## Which thickness of a film with (110) faces gives NaC (I4_1/acd) the minimum direct gap we want

This search looks for the thickness of a film with (110) faces that gives NaC (I4_1/acd) a minimum direct gap of 3.82 eV, within 0.04 eV. All runs use PBEsol in VASP. The available settings are 4.7, 7.1, 9.5 and 11.8 Å, and no others can be run.

At 11.8 Å, the first calculation gives 3.10 eV.

The first run already used the setting at one end of the range, and the result came out too low. That leaves only the settings on one side, so the next run uses 7.1 Å, which gives 3.34 eV.

Right direction, but still short of the target. We continue to 4.7 Å and get 3.83 eV.

This is close enough to the target of 3.82 eV, which ends the search after three runs.